The maximum zone-centre phonon frequency without LO shift of crystals that contain carbon and the choice of a candidate

Which of 8 crystals that contain carbon has a maximum zone-centre phonon frequency without LO shift of 500 cm⁻¹, within 10 cm⁻¹? The maximum zone-centre phonon frequency without LO shift is calculated with PBEsol in VASP 6.6.1 for one candidate at a time. Previous calculations provide the mean nearest-neighbour distance for all candidates.

```
candidate,structure,mean nearest-neighbour distance (Å)
Si3GeC2,P3m1,1.9710
V6CN2,P-31m,1.9760
CdSe3C,R-3c,2.0395
NbAlMoC,P-6m2,2.2946
ZrC,P6_3mc,2.1716
K2SrC2O6,R-3m,1.6880
KIn2TlC2,P-6m2,2.5496
HfHgCO,P3m1,2.0259
```

Earlier results for crystals that contain carbon show that those with a larger mean nearest-neighbour distance mostly have a lower maximum zone-centre phonon frequency without LO shift. This relation guides the choice among the candidates. The search starts with K2SrC2O6, which gives 1415 cm⁻¹. Since the value is too high, KIn2TlC2 is chosen next for its larger mean nearest-neighbour distance of 2.5496 Å. It yields 501 cm⁻¹. This crystal meets the target, and the search ends after two runs.